Sought: a crystal among 12 crystals of space group I-4m2 that contain oxygen with a minimum direct gap of 2.43 eV, to within 0.20 eV. Calculations use LAK in VASP, one candidate after another. Before these calculations, all structures had been relaxed with PBEsol.

Known for all candidates is the mean atomic mass, listed here:

```
candidate   mean atomic mass (u)
Hf2SiGeO8                  48.81
Hf2TiSiO8                  46.74
HfSiO4                     45.10
HfGeO4                     52.52
YNbO4                      40.97
HfTiO4                     48.39
ZrHf2SiO8                  50.36
InSi2PO8                   27.50
HfSi2GeO8                  36.27
Sc3Ti2N3O4                 28.05
Hf2SiSnO8                  52.65
La3Ti2N3O4                 51.54
```

Among crystals of space group I-4m2 that contain oxygen, a higher mean atomic mass mostly goes with a larger minimum direct gap, according to earlier results. The choice of candidate follows this.

The first candidate is Hf2TiSiO8, and its minimum direct gap comes out as 4.45 eV. That is too high, so a crystal with a lower mean atomic mass comes next: HfSi2GeO8, with 36.27 u. It gives 2.49 eV. It is therefore the crystal that was sought, and no further candidates need checking.